Picking out a crystal with the right formation energy from crystals that contain molybdenum

Which of these 12 crystals that contain molybdenum has a formation energy of −0.520 eV/atom, to within 0.040 eV/atom? To find out, we calculate the formation energy for one candidate at a time, using PET-OMat-S in UPET 0.3.1.

Before we begin, it helps to look at the volume per atom of each candidate. The values come from earlier calculations and are shown below.

<table>
<tr><th>candidate</th><th>structure</th><th>volume per atom (Å³)</th></tr>
<tr><td>TiNb2Mo3</td><td>P4/mmm</td><td>16.6</td></tr>
<tr><td>Mo3Si4Ge2</td><td>C2/m</td><td>14.1</td></tr>
<tr><td>Ta2Mo3</td><td>R-3m</td><td>16.7</td></tr>
<tr><td>Nb2Mo3</td><td>C2/m</td><td>16.7</td></tr>
<tr><td>Ti2MoN3</td><td>Immm</td><td>9.8</td></tr>
<tr><td>TlMo6Se8</td><td>R-3</td><td>22.6</td></tr>
<tr><td>Li5MoP2N</td><td>P4/mmm</td><td>12.5</td></tr>
<tr><td>ZrHfMo2N4</td><td>Cm</td><td>10.9</td></tr>
<tr><td>Al10WMo</td><td>P321</td><td>15.4</td></tr>
<tr><td>AgMo3</td><td>Cu3Au type</td><td>15.9</td></tr>
<tr><td>WMoC</td><td>I-4m2</td><td>12.6</td></tr>
<tr><td>TaNbAl12Mo2</td><td>Pmmm</td><td>15.6</td></tr>
</table>

Among crystals that contain molybdenum, a larger volume per atom mostly goes together with a higher formation energy, as earlier results show. This gives us a useful hint for choosing the next candidate.

1. The first candidate is Al10WMo. Its formation energy comes out as −0.193 eV/atom.
2. Since the value exceeds the target, the next candidate should have a smaller volume per atom. The calculation for WMoC, whose volume per atom is 12.6 Å³, gives −0.015 eV/atom.
3. Against our expectation, WMoC lands further from the target. This reminds us that the volume per atom is not the whole story. We carry on with the search. To bring the value down, a crystal with a smaller volume per atom is needed. Ti2MoN3, with a volume per atom of 9.8 Å³, gives −1.262 eV/atom.
4. From a straight line through the two most recent results, we aim for a volume per atom of about 11.5 Å³. The nearest candidate left is ZrHfMo2N4, at 10.9 Å³, and the calculation gives −1.041 eV/atom.
5. Too low. So the next pick has a larger volume per atom. Li5MoP2N, with 12.5 Å³, gives −0.514 eV/atom.

We can stop here: this crystal meets the target of −0.520 eV/atom.